Finding the share of Ge replaced by C that gives Si4Ge5Sn (Cm) the volume per atom we want

The question here is simple: which share of Ge replaced by C gives Si4Ge5Sn (Cm) a volume per atom of 11.9 Å³, to within 0.6 Å³? We answer it step by step with PBE calculations in VASP. You cannot pick any setting you like, though. A run can be carried out at 0, 20, 60, 80 and 100 % only.

Our first calculation is at 20 %. The result is 20.2 Å³.

Since the result is too high and one point tells us nothing about the direction, we add a run at 60 %. This gives 15.5 Å³.

If we draw a straight line through the last two results, it meets the target at roughly 91 %. We therefore run at 100 %, the closest available setting, and get 11.5 Å³.

This lies within the tolerance, so the search is finished after three runs.